Target: a Debye temperature of 350.06 K ± 10.00 K, among 14 crystals of space group R3. Each Debye temperature is calculated individually with GFN1-xTB in tblite.

The mean atomic mass of each candidate is already known:

| candidate | mean atomic mass (u) |
|---|---|
| AlGa7As6N2 | 62.0 |
| AlGa3O6 | 33.2 |
| In8AsP7 | 75.6 |
| Co3RhSi4 | 49.0 |
| Co3PdSi4 | 49.4 |
| YAl2Ga5O12 | 34.2 |
| Co6PdPtSi8 | 55.0 |
| Al8AsP7 | 31.7 |
| AlGa5As6 | 68.8 |
| B6PN5 | 13.8 |
| Si6Ge7Sn | 56.8 |
| Ge7C5 | 47.4 |
| Ge7Sn5 | 91.8 |
| Ga5InAs6 | 76.1 |

Among crystals of space group R3, a higher mean atomic mass has mostly gone with a lower Debye temperature in earlier results. The search uses this to pick candidates. The search begins with B6PN5, whose Debye temperature is 1558.61 K. Too high. The next candidate, Ge7Sn5, has a higher mean atomic mass of 91.8 u and gives 226.39 K. From a linear estimate, the target lies at a mean atomic mass of about 84.6 u. Among the candidates left, Ga5InAs6 is closest with 76.1 u, giving 262.80 K. A straight line through the last two results puts the target at a mean atomic mass of about 38.5 u. Of the remaining candidates, YAl2Ga5O12 comes nearest (34.2 u) and gives 344.71 K. This is the crystal the search was looking for.